The task is to find the pressure at which TaNb2VN4 (R3m) has a lattice parameter a of 3.0830 Å, within 0.0010 Å. Calculations with SCAN in VASP 6.6.1 provide the answer. Only the settings 0, 1.5, 3 and 4.5 GPa are available for runs.

The first run, at 0 GPa, gives 3.0933 Å.

The current value is too high. From physics we know that pressure usually shortens the lattice parameters, so 1.5 GPa is the sensible next choice. It yields 3.0826 Å.

This lies within the tolerance, so the search stops.

Exactly 3.0830 Å corresponds to about 1.44 GPa, interpolated between the runs.